The question is at which pressure the lattice parameter a of K2LuAgCl6 (Fm-3m) reaches 10.207 Å, within 0.020 Å. Calculations with PBE in the unnamed plane-wave code answer it. Runs can be carried out at 0, 1, 2 and 4 GPa and at no other settings.

A first calculation at 0 GPa yields 10.614 Å. At this point the value is too high. The relevant fact is that pressure usually shortens the lattice parameters. This points to 2 GPa as the next setting. The run gives 10.383 Å.

A straight line through the last two runs reaches the target at about 3.5 GPa. The nearest available setting is 4 GPa. It gives 10.213 Å. The result falls inside the tolerance. The search is complete.